The aim here is to find the share of Si replaced by Ge at which the maximum zone-centre vibration frequency of SiO2 (P6_322) comes to 1153.98 cm⁻¹, within 10.00 cm⁻¹. Each step is a PBE calculation run in the unnamed code. Calculations are available only at 0, 25, 50, 75 and 100 %, so the answer has to be one of these settings.

The search opens with a run at 100 %, which gives 1029.55 cm⁻¹.

The first run used a setting at the end of the available range, and its result was too low. Only settings on one side therefore remain, and the next to try is 50 %, which gives 1153.15 cm⁻¹.

Since this is within the tolerance of the target value, the search is complete after two runs.